The question here is at which biaxial strain in the (001) plane the volume per atom of VWO4 (Cmmm) reaches 9.768 Å³, within 0.020 Å³. I answered it with LDA calculations in Quantum ESPRESSO. Keep in mind that we can run it at -2, -1, 0, +1 and +2 %, and at no other setting.

The first setting tried was +1 %, and it gave 10.094 Å³.
Up to now the value is too high. It is known that stretching a crystal usually gives it more volume. Following that, the search moves on to 0 %, where the result is 9.972 Å³.
A straight line through the last two runs reaches the target at about -1.7 %. The nearest setting available is -2 %, which gave 9.761 Å³.
That meets the target within the tolerance, so there was no need to go further. In all, the search used three runs.